Searching among crystals of space group I-42d that contain sulfur for a given band gap

In this exercise we look among 14 crystals of space group I-42d that contain sulfur for one with a band gap of 2.170 eV, within 0.100 eV. The band gap is calculated for one candidate at a time with HSE06 in VASP 6.6.1.

We can use the mean atomic mass, which is already known for all candidates, and which the table below lists.

```
candidate,mean atomic mass (u)
Ga2GeS,61.0
SiS2,30.7
ZnBeS2,34.6
AlCuS2,38.7
TlAgS2,94.1
LiBS2,20.5
GeS2,45.6
CuInS2,60.6
Cd2TeS,96.1
MgHgS2,72.3
SnS2,60.9
InAgS2,71.7
ScAgS2,54.2
LiAlS2,24.5
```

Since earlier results for crystals of space group I-42d that contain sulfur show that those with a higher mean atomic mass mostly have a smaller band gap, we let the mean atomic mass guide our choice. We start with CuInS2, whose band gap comes out as 1.333 eV. Too low. A crystal with a lower mean atomic mass should bring us closer, so we try AlCuS2 with 38.7 u, which gives 3.163 eV. A straight line through the last two results puts the target at a mean atomic mass of about 50.6 u. Nearest remaining: ScAgS2 (54.2 u), which gives 2.867 eV. No untried candidate has a mean atomic mass between 54.2 u and 60.6 u, which is the range that the results so far and the guiding rule point to for the crystal we are after. The search for a crystal meeting the target of 2.170 eV therefore finishes after three runs without a match, and the best result remains that of ScAgS2, at 2.867 eV.